For Zn5NiO6 (P3m1), the density is to be brought to 5.79 g/cm³, within 0.01 g/cm³, by varying the biaxial strain in the (0001) plane. Calculations with PBEsol in VASP supply the values. No setting other than -2, -1, 0, +1 and +2 % is available for a run.

The search begins at 0 %, which gives 5.69 g/cm³.

So far the result is too low. It is known that stretching a crystal usually lowers its density. The search therefore moves to -1 %, which gives 5.74 g/cm³.

The last two runs, joined by a straight line, meet the target near -2.0 %. Of the available settings, -2 % is closest. It gives 5.79 g/cm³.

The target was 5.79 g/cm³. This result is within the tolerance, so no further run is needed.